Using UPET with PET-MAD-S 1.6, we search for the biaxial strain in the (0001) plane at which the strain normal to the plane of Al6PN5 (P3m1) comes to −1.32 % within 0.10 %. The calculations are limited to a fixed set of settings, namely -2, -1, +1 and +2 %.

A first calculation at +1 % yields −0.62 %. It is well established that a crystal that is stretched in a plane usually gets thinner across it. With the current value too high, the sensible next choice is +2 %, and it yields −1.26 %. This is close enough to the target of −1.32 %, within the tolerance, and the search ends after two runs.